Finding the thickness of a film with (0001) faces that gives WSi2 (P6_222) the wanted surface energy

We want the thickness of a film with (0001) faces that brings the surface energy of WSi2 (P6_222) to 1.653 J/m², allowing 0.010 J/m² either way. Calculations with PET-OMat-S in UPET settle this. We can only run the calculation at 4.4, 6.6, 8.8 and 11 Å.

At 11 Å, the first run gives 1.616 J/m². A first run at the outermost setting gave a value that was too low. The only way to go from there is toward the other end, so we tried 6.6 Å next and got 1.750 J/m².

The target lies between the results at 6.6 Å and 11 Å, so we try 8.8 Å, which lies between them. It gives 1.659 J/m². That falls within the tolerance, which finishes the search after three runs.

The table below lists every run from this section in the order it was carried out.

| thickness (Å) | surface energy (J/m²) |
|---|---|
| 11 | 1.616 |
| 6.6 | 1.750 |
| 8.8 | 1.659 |